To find the strain along [0001] under uniaxial stress that brings the volume per atom of Zr2InC (P6_3/mmc) to 18.305 Å³ (within 0.020 Å³), I ran a series of r2SCAN calculations with VASP. You can't pick an arbitrary value here. Runs are possible only at -3, -2, -1 and 0 %.

A first calculation at 0 % comes out at 18.417 Å³.

At this point the result is too high. The physics helps here: stretching a crystal usually gives it more volume. So −1 % is the sensible next step, and it returns 18.310 Å³. The result is within the tolerance around the target, which ends the search after two runs.